Which of the crystals of space group I4_1/amd reaches the wanted effective hole mass

Which of 12 crystals of space group I4_1/amd has an effective hole mass of 2.830 mₑ, within 0.090 mₑ? The effective hole mass is calculated with PBEsol in VASP, one candidate at a time. The minimum direct gap of each candidate is known from earlier calculations:

| candidate | minimum direct gap (eV) |
|---|---|
| ZrSiSe4 | 0.919 |
| HfSiO4 | 5.694 |
| CaCu2O2 | 1.367 |
| CaCrO4 | 2.227 |
| HfSiSe4 | 0.888 |
| LuAsO4 | 3.665 |
| NaReO4 | 3.946 |
| Li3GaN2 | 1.734 |
| GeO2 | 2.905 |
| SiGeO4 | 2.141 |
| SrCu2O2 | 1.759 |
| CrCdO4 | 2.080 |

For crystals of space group I4_1/amd, earlier results show that the effective hole mass is mostly larger where the minimum direct gap is larger. This helps in choosing which candidate to try. The first candidate is CaCu2O2. Its effective hole mass comes out as 0.531 mₑ. The result is below the target. A crystal with a larger minimum direct gap is next, LuAsO4 at 3.665 eV, and it gives 2.622 mₑ. A straight line through the last two results reaches the target at a minimum direct gap near 3.894 eV. Next is NaReO4, closest at 3.946 eV, which gives 2.845 mₑ. The result meets the target value 2.830 mₑ. This crystal is the one sought, found after three runs.